### Screening crystals that contain nitrogen by minimum direct gap

Which of 8 crystals that contain nitrogen has a minimum direct gap of 1.2 eV, within 0.1 eV? We calculate the minimum direct gap candidate by candidate with SCAN in GPAW. The crystal structures stem from an earlier relaxation with PBE+D3(BJ).

We start from the mean atomic mass, which is known for all candidates:

| candidate | structure | mean atomic mass (u) |
|---|---|---|
| LiH2N | Fddd | 5.74 |
| AlBAsN | P-6m2 | 31.68 |
| GaBPN | P-6m2 | 31.38 |
| LiH2N | P4_2/ncm | 5.74 |
| AlBPN | P-6m2 | 20.69 |
| LiH2N | P-42_1m | 5.74 |
| LiH2N | I-4 | 5.74 |
| LiH2N | Pccn | 5.74 |

Among crystals that contain nitrogen, a higher mean atomic mass has mostly gone together with a smaller minimum direct gap in earlier results, and the search makes use of this.

We begin with LiH2N (P-42_1m) and find 4.4 eV.

Since the result is too high, we go to a higher mean atomic mass: GaBPN, at 31.38 u, gives 1.2 eV.

With its value inside the tolerance around the target of 1.2 eV, this crystal completes the search after two runs.